For HfSnO4 (Cmmm), the biaxial strain in the (001) plane is to be found at which the minimum direct gap equals 2.42 eV to within 0.01 eV. The question is answered by calculations with PBE, using FLEUR. Relaxation of the crystal structures had been carried out with PBEsol in advance. No settings other than 0, +0.8, +1.6 and +2.4 % were considered in the calculations.

The value obtained in the first run, at +1.6 %, is 2.28 eV.

As the value is too low and a single run gives no direction, a further run at +0.8 % is required. It gives 2.35 eV.

The target is estimated at about 0.00 % by a straight line through the two latest runs. The nearest setting that can be used is 0 %, and it gives 2.42 eV.

This value lies within the tolerance, so the search was concluded after three runs.